I wanted to find the share of B replaced by Al at which BN (P-6m2) has a lattice parameter a of 2.70 Å (tolerance 0.03 Å), so I ran VASP with r2SCAN+rVV10 at several settings. Any run I do has to be at one of 0, 33.3, 50 and 83.3 %, as no other settings are possible.

My first run, at 83.3 %, gave 3.02 Å.
The value from my first run was too high, and that run had used the last setting available in that direction. That left one side only, so I tried 50 % and got 2.81 Å.
From a linear estimate based on the last two results, the target should lie near 33 %. I ran the closest available setting, 33.3 %, and got 2.70 Å.
Close enough to the target, so I stopped here.